We want a crystal with a substitution energy of 2.782 eV, within 0.050 eV, from a list of 9 carbon-doped crystals that contain arsenic. Method: PBEsol, program: GPAW 26.7.0, one candidate per run. The table below gives the distance to the site's neighbours of each candidate, taken from earlier calculations.

| candidate | crystal structure | defect | mean distance to neighbours (Å) |
|---|---|---|---|
| In3AsP2 | P-3m1 | C-doped, cell of 24 atoms | 2.459 |
| B12AsP | R3m | C-doped, cell of 56 atoms | 1.770 |
| GaB2As3 | P3m1 | C-doped, cell of 24 atoms | 2.133 |
| In4As3P | R3m | C-doped, cell of 32 atoms | 2.220 |
| Al2Ga3As5 | Cm | C-doped, cell of 30 atoms | 2.018 |
| Al4As3P | Pmm2 | C-doped, −2.4% biaxial strain in the (001) plane, cell of 32 atoms | 1.989 |
| Al2B3As5 | R3m | C-doped, cell of 30 atoms | 1.799 |
| In3As2P | P3m1 | C-doped, cell of 24 atoms | 2.225 |
| Ga3AlAs4 | P3m1 | C-doped, cell of 32 atoms | 2.068 |

For carbon-doped crystals that contain arsenic, past results show distance to the site's neighbours and substitution energy mostly rising together: a larger distance to the site's neighbours, a higher substitution energy. That steers the search.

C-doped Al2B3As5 goes first and gives 2.077 eV.

That falls short. Trying a larger distance to the site's neighbours with C-doped Ga3AlAs4 (2.068 Å) gives 2.755 eV.

So this crystal is the one the search was after. Done after two runs.